The question was which of 9 crystals of space group R-3 has a basal-plane thermal expansion coefficient at 300 K of 38.54 ×10⁻⁶/K, within 1.00 ×10⁻⁶/K. We calculated the basal-plane thermal expansion coefficient at 300 K for one candidate at a time with PET-OMAD-S in UPET 0.3.1.

The table below lists the bulk modulus of each candidate, taken from earlier calculations.

| candidate | bulk modulus (GPa) |
|---|---|
| CaMgSi2O6 | 139 |
| MgSiO3 | 197 |
| GaInF6 | 24 |
| AlGaF6 | 36 |
| ZnSiO3 | 201 |
| MgGeO3 | 174 |
| AlInF6 | 30 |
| CaMgGe2O6 | 112 |
| LiNbO3 | 84 |

Earlier results had shown that, for crystals of space group R-3, the bulk modulus and basal-plane thermal expansion coefficient at 300 K mostly move in opposite directions, a higher bulk modulus going with a smaller basal-plane thermal expansion coefficient at 300 K. This informed the choice.

A first calculation for CaMgGe2O6 gave 6.98 ×10⁻⁶/K.

Too low. The next candidate, AlInF6, had a lower bulk modulus of 30 GPa and came out at 24.13 ×10⁻⁶/K.

The value was below the target. We moved to a lower bulk modulus and took GaInF6 (24 GPa), which gave 39.09 ×10⁻⁶/K.

It was within the tolerance, so this crystal was the one sought and the search stopped.